### Finding a crystal with a set Young's modulus among crystals that contain tellurium

This part of the report searches 14 crystals that contain tellurium for one with a Young's modulus of 19.74 GPa, within 2.00 GPa, and the Young's modulus of each candidate is calculated in turn with MACE-MPA-0 in MACE.

From earlier calculations, the volume per atom is available for every candidate, as shown in the following table.

\begin{tabular}{lrr}
\hline
candidate & structure & volume per atom (Å³) \\
\hline
Ge2SnTeSe2 & P3m1 & 26.89 \\
Co3PtTe4 & P2/m & 19.09 \\
Cs2K3NaTeO2 & P-4m2 & 36.08 \\
Cd6TeSe4S & Cm & 30.59 \\
Pb6Te2Se3S & P3m1 & 31.38 \\
Pt3Te2Se4 & C2/m & 24.07 \\
MgNi2Te3 & P6\_322 & 21.25 \\
NaLiGeTeO6 & R3 & 12.49 \\
In6TeC3S2 & Cm & 23.03 \\
CdTe & zinc blende & 36.82 \\
Zn2AlAgTe4 & I-42m & 30.72 \\
CdSiTeC & P3m1 & 22.34 \\
RbYTeO & Pmm2 & 34.20 \\
Mg6TeS5 & P3m1 & 24.94 \\
\hline
\end{tabular}

The choice of candidates was guided by earlier results for crystals that contain tellurium, which show that those with a larger volume per atom mostly have a lower Young's modulus. I started with In6TeC3S2, and its Young's modulus comes out as 41.54 GPa. The value is above the target, so the search moves to a candidate with a larger volume per atom. This is Cd6TeSe4S, whose volume per atom is 30.59 Å³, and it gives 36.55 GPa. Because the last result is too high, Cs2K3NaTeO2 was taken next, as its volume per atom of 36.08 Å³ is larger, and the calculation gives 19.83 GPa. This value is sufficiently close to the target, so this crystal is the one the search was aiming for.